### Tuning the mean nearest-neighbour distance of BeTe (zinc blende) by pressure

At which pressure does the mean nearest-neighbour distance of BeTe (zinc blende) come to 2.4050 Å, to within 0.0040 Å? Calculations with LAK in VASP 6.6.1 are used to find out. Calculations are available only at the following settings: 0, 2, 4 and 6 GPa.

A first calculation at 0 GPa yields 2.4765 Å. Given that the present value is too high and that pressure usually brings the atoms closer together, the appropriate next setting is 4 GPa. It gives 2.4257 Å. The linear estimate is 5.6 GPa. The next run is therefore at 6 GPa, and it gives 2.4043 Å. The result is within the tolerance, so no further runs are needed. Total: three runs.